# Screening crystals of four elements by transverse speed of sound

There are 8 crystals of four elements to choose from, and the aim is a transverse speed of sound of 2.743 km/s, within 0.060 km/s. Each candidate's transverse speed of sound is computed separately at the PET-OMat-S+D3(BJ) level in UPET. For each candidate the mean nearest-neighbour distance has been computed before, and the results are set out here.

\begin{tabular}{lr}
\hline
candidate & mean nearest-neighbour distance (Å) \\
\hline
Mg3Zn3Te5S (P3m1) & 2.6056 \\
YSc2In3N6 (Cm) & 2.2869 \\
Cd3Hg3Te4S2 (Pm) & 2.6886 \\
Ga2CdSiAs4 (I-42m) & 2.4234 \\
Al3Ga2As3P2 (Imm2) & 2.4093 \\
ScCd2CuS4 (I-42m) & 2.3803 \\
Zn3BeSeS3 (R3m) & 2.2150 \\
Ga5Sb2AsP2 (P1) & 2.4323 \\
\hline
\end{tabular}

The choice is guided by earlier results for crystals of four elements, in which the transverse speed of sound is mostly lower where the mean nearest-neighbour distance is larger. First in line is Mg3Zn3Te5S, with a calculated transverse speed of sound of 1.886 km/s. This is too low, so a crystal with a smaller mean nearest-neighbour distance is taken next: Ga5Sb2AsP2, whose mean nearest-neighbour distance is 2.4323 Å. It gives 2.761 km/s. The target of 2.743 km/s is matched to within the tolerance, and the search among the crystals stops here.